The task is to find, among 13 films that contain tungsten, a crystal whose density of states near the Fermi level is 0.191 states/eV per atom, within 0.010 states/eV per atom. Each candidate is calculated in turn with PBEsol as implemented in the unnamed plane-wave code.

The mean nearest-neighbour distance of each candidate is known from earlier calculations and is listed in the following table.

```json
[
  {"candidate": "TaWSi4(010)", "crystal structure": "Cmmm", "film": "11.9 Å", "mean nearest-neighbour distance (Å)": 2.559},
  {"candidate": "TiWO4(100)", "crystal structure": "Pmma", "film": "3.9 Å", "mean nearest-neighbour distance (Å)": 1.848},
  {"candidate": "W3SeO5(110)", "crystal structure": "–", "film": "10 Å, Se at the surface", "mean nearest-neighbour distance (Å)": 2.024},
  {"candidate": "WGe2(101)", "crystal structure": "I4/mmm", "film": "6.1 Å", "mean nearest-neighbour distance (Å)": 2.632},
  {"candidate": "MnW(010)", "crystal structure": "Cmm2", "film": "6.4 Å", "mean nearest-neighbour distance (Å)": 2.502},
  {"candidate": "TaWMoP3(11-20)", "crystal structure": "P3m1", "film": "9.7 Å", "mean nearest-neighbour distance (Å)": 2.419},
  {"candidate": "Zr2Ti3W5C10(11-20)", "crystal structure": "–", "film": "8 Å, Zr at the surface", "mean nearest-neighbour distance (Å)": 2.084},
  {"candidate": "NbW8(100)", "crystal structure": "I4/mmm", "film": "19.0 Å", "mean nearest-neighbour distance (Å)": 2.684},
  {"candidate": "WMoSi3Ge(010)", "crystal structure": "Amm2", "film": "6.8 Å", "mean nearest-neighbour distance (Å)": 2.542},
  {"candidate": "WO2(110)", "crystal structure": "P4_2/mnm", "film": "14.0 Å", "mean nearest-neighbour distance (Å)": 1.952},
  {"candidate": "Rh2WO6(001)", "crystal structure": "P4_2/mnm", "film": "9.0 Å", "mean nearest-neighbour distance (Å)": 1.909},
  {"candidate": "WP2(110)", "crystal structure": "C2/m", "film": "8.7 Å", "mean nearest-neighbour distance (Å)": 2.365},
  {"candidate": "YWO4(010)", "crystal structure": "Cmmm", "film": "10.3 Å", "mean nearest-neighbour distance (Å)": 1.993}
]
```

Earlier results for films that contain tungsten show a tendency for the density of states near the Fermi level to be higher when the mean nearest-neighbour distance is larger. This is used to guide the selection. For NbW8(100), the first candidate, the density of states near the Fermi level comes out as 0.601 states/eV per atom. With the result above the target, we continue with Zr2Ti3W5C10(11-20), whose mean nearest-neighbour distance is smaller at 2.084 Å. It gives 0.470 states/eV per atom. Since the result is too high, the next candidate should have a smaller mean nearest-neighbour distance. We choose TiWO4(100), with 1.848 Å, and obtain 0.195 states/eV per atom. TiWO4(100) meets the target with 0.195 states/eV per atom, after three runs.